To find a mean nearest-neighbour distance of 2.306 Å, within 0.040 Å, among 15 crystals of space group P-3m1, we evaluate the candidates one at a time with PET-OMat-S in UPET.

The table below lists the mean atomic mass of each candidate, which is already known.

```
candidate    mean atomic mass (u)
Y2PTe2S                     82.67
ZrHf2CN2                    81.37
CoNi2                       58.77
Zr2InS3                     65.57
GaAlN2                      31.18
KEuPt2As2                  121.84
TiTaNbC3                    59.63
Ti2NbVCr2N6                 35.63
Al2GaH9                     11.06
Cd2SnS3                     73.28
WMo2O9                      43.31
TiAl4C4                     22.65
Ce2HfO6                     61.64
Co2NiPt3                   126.97
CoNi2Si6                    38.31
```

The choice follows a trend from earlier results for crystals of space group P-3m1: those with a higher mean atomic mass mostly have a larger mean nearest-neighbour distance.

For the first candidate, WMo2O9, the calculation gives 1.910 Å.

The value lies below the target, and ZrHf2CN2, with a higher mean atomic mass of 81.37 u, comes next. The calculation yields 2.295 Å.

This meets the target of 2.306 Å, so this crystal is the one sought.